Calculations with PBEsol, run in GPAW, are used to find the strain along [100] under uniaxial stress that brings the transverse strain of GaAlAs2 (Cm) to 0.159 %, allowing 0.030 % either way. The calculations can only be run at a fixed set of settings, however: -1.5, -0.75, +0.75 and +1.5 %.

At −1.5 %, the starting point, the result is 0.328 %. Because a crystal that is stretched in one direction usually shrinks across it, a value that is too high points towards +0.75 %. Running that setting yields −0.156 %. A straight line through the last two runs reaches the target at about −0.71 %. The nearest available setting is −0.75 %, which gives 0.161 %. This falls within the tolerance of the target, and the search ends after three runs.